Finding a crystal with a chosen volume per atom among crystals of space group R-3m that contain aluminium

We calculate the volume per atom of 13 crystals of space group R-3m that contain aluminium one by one with PBEsol in VASP 6.6.1 until one reaches 16.3 Å³ within 0.3 Å³.

Each candidate comes with a known mean atomic mass, collected in the table below.

\begin{tabular}{lr}
\hline
candidate & mean atomic mass (u) \\
\hline
AlAg4 & 91.7 \\
Al3NO3 & 20.4 \\
Al3Cu2 & 41.6 \\
Al2Fe4Co & 48.0 \\
Zr2AlB6 & 30.5 \\
Al2Mo5 & 76.2 \\
AlInFe2Co4 & 61.2 \\
Al2Cu2Ag & 57.8 \\
Al4GaN5 & 24.8 \\
LiAl2CuPd4 & 68.8 \\
TiAl & 37.4 \\
Al2Fe3Mo3 & 63.7 \\
Al4C3 & 20.6 \\
\hline
\end{tabular}

Earlier results for crystals of space group R-3m that contain aluminium show that those with a higher mean atomic mass mostly have a larger volume per atom. This guides the choice of candidates.

For the first candidate, Al3NO3, the calculation yields 9.1 Å³.

The result is too low. A higher mean atomic mass points to Al2Mo5, with 76.2 u, and the calculation gives 15.2 Å³.

Drawing a straight line through the two latest results, we expect the target at a mean atomic mass of about 86.3 u. We take AlAg4, at 91.7 u the closest left, and obtain 16.4 Å³.

The value lies within the tolerance, so this is the crystal in question and no further candidates need checking.